The question was at which strain along [001] under uniaxial stress BaAg2SnSe4 (I222) would have a volume per atom of 29.393 Å³, to within 0.040 Å³. Calculations with PBE in VASP 6.6.1 were used to answer it. Calculations could be done only for the settings -3, -1.5, 0, +1.5 and +3 %, and no values between or beyond these were available.

At -3 %, the first calculation gave 29.054 Å³.

At this point the value was too low. From physics, stretching a crystal usually gives it more volume. Following this, -1.5 % was run next and gave 29.237 Å³.

A linear estimate based on the last two runs gave about -0.2 %. The run at the nearest available setting, 0 %, gave 29.414 Å³.

The result was within the tolerance, and the search ended here after three runs.